This protocol describes a search for the share of In replaced by Sc at which the band gap of YAl2InN4 (P3m1) equals 1.84 eV within 0.03 eV. All runs use PBE in GPAW. For this question, only the settings 0, 33.3, 66.7 and 100 % are open to us in the runs.

The starting point is 66.7 %, with a result of 1.99 eV. The result lies above the target. Since one run gives no direction, we probe at 33.3 % and get 1.82 eV. This lies within the tolerance around the target of 1.84 eV, so the search ends after two runs. For reference, interpolation between the runs gives about 37.2 % for exactly 1.84 eV.